This search asks which of 11 crystals that contain silicon reaches a longitudinal speed of sound of 5.8 km/s, within 0.1 km/s. The longitudinal speed of sound is computed for a single candidate at each step, with SevenNet-0 in SevenNet 0.13.0. We already have the mean atomic mass for all candidates, as listed below.

\begin{tabular}{lr}
\hline
candidate & mean atomic mass (u) \\
\hline
Ta3Co3SiGe2 (P-6) & 99.2 \\
Y2SiGeO7 (Cm) & 35.5 \\
ScInSi2O7 (C2/c) & 29.8 \\
TaInSi2O8 (I-4m2) & 40.0 \\
LaNbSi2O8 (I-4m2) & 34.7 \\
ZrNiRuSi2 (I-4m2) & 61.4 \\
Zr3Co3SiGe2 (P-6) & 69.3 \\
SiCO4 (F-43m) & 17.3 \\
HfNiSi (half-Heusler) & 88.4 \\
ZrSi3Ge2N8 (C2) & 30.9 \\
HfSiGe2O8 (Pmmm) & 40.0 \\
\hline
\end{tabular}

In earlier results for crystals that contain silicon, mean atomic mass and longitudinal speed of sound mostly move in opposite directions: a higher mean atomic mass tends to mean a lower longitudinal speed of sound.

The search begins with Zr3Co3SiGe2, which gives 5.4 km/s.

Too low. We move to TaInSi2O8, whose mean atomic mass is lower at 40.0 u, and get 7.3 km/s.

A linear estimate from the last two results points to a mean atomic mass near 63.1 u. Among those left, ZrNiRuSi2 is closest with 61.4 u, and its result is 5.7 km/s.

That lies close enough to 5.8 km/s, so this is the crystal the search was meant to find.